Crystals of three elements with a given effective hole mass

The search seeks, among 10 crystals of three elements, one with an effective hole mass of 0.153 mₑ to within 0.020 mₑ, calculating each candidate in turn with PBE+D3 in SIESTA. The crystal structures were relaxed beforehand with PBE+D3(BJ). Earlier calculations provide the band gap for every candidate, as shown below.

| candidate | structure | band gap (eV) |
|---|---|---|
| SnSeS | P3m1 | 0.738 |
| GaIn3Se4 | Cm | 0.358 |
| Ga6SeS5 | Cm | 1.373 |
| Ga3InS4 | P3m1 | 1.254 |
| Ga3InSe4 | Cm | 0.628 |
| Ga8Se7S | P3m1 | 0.896 |
| Ga3InSe4 | P3m1 | 0.590 |
| AlB5N6 | P-62m | 3.743 |
| SiGeP2 | Cm | 0.355 |
| Sb2Te2S | R3m | 0.430 |

The choice is guided by earlier results for crystals of three elements, in which the effective hole mass is mostly larger where the band gap is larger.

The first candidate, GaIn3Se4, gives an effective hole mass of 0.121 mₑ. Since the value is too low, Sb2Te2S follows, with its larger band gap of 0.430 eV. The result is 0.150 mₑ. This crystal meets the criterion, and the search concludes after two runs.